### Picking one of the crystals that contain scandium by its density

Task: among 12 crystals that contain scandium, locate one whose density lies within 0.080 g/cm³ of 4.623 g/cm³. Each candidate gets its own LDA calculation in CP2K 2026.2.

The mean atomic mass is already known for every candidate:

\begin{tabular}{lr}
\hline
candidate & mean atomic mass (u) \\
\hline
Y2Sc3N5 (C2/m) & 38.27 \\
ScAlGaInN4 (Cm) & 39.06 \\
ScAl2InN4 (I-4) & 33.72 \\
Sc2InCu3O6 (C2/m) & 40.95 \\
Y2ScAlO6 (P-6m2) & 34.57 \\
YScAl2O6 (P-3m1) & 28.38 \\
ScIn3N4 (Pm) & 55.68 \\
ScIn3O6 (Cm) & 48.54 \\
ScB2 (P6/mmm) & 22.19 \\
Sc2AlGaN4 (R3m) & 30.33 \\
Sc2SbAsTe2Se4 (Pm) & 85.77 \\
Sc2AlGaSe6 (R3) & 66.04 \\
\hline
\end{tabular}

The choice follows a trend from earlier results: in crystals that contain scandium, the mean atomic mass and density mostly rise together, so a higher mean atomic mass points to a higher density. We start with Y2ScAlO6 and get 4.725 g/cm³. Since the value is too high, we try ScAl2InN4, which has a lower mean atomic mass (33.72 u). Result: 4.610 g/cm³. That matches 4.623 g/cm³, and the search ends with this crystal after two runs.